At which strain along [0001] under uniaxial stress does the uniaxial stress of AlN (wurtzite) reach -2.66 GPa, within 0.50 GPa? This is determined by calculations with PBEsol+D3 in SIESTA 5.4.2. No settings other than -1.6, -0.8, +0.8 and +1.6 % were considered in the calculations.

First, a run at +1.6 % is performed, giving 5.29 GPa.

The next run used -0.8 %, which gave -2.47 GPa. This setting was chosen on the side indicated by physics, since more stretching needs more tensile stress and the preceding value was too high.

The target -2.66 GPa is thereby reached within the tolerance, and no further runs were made.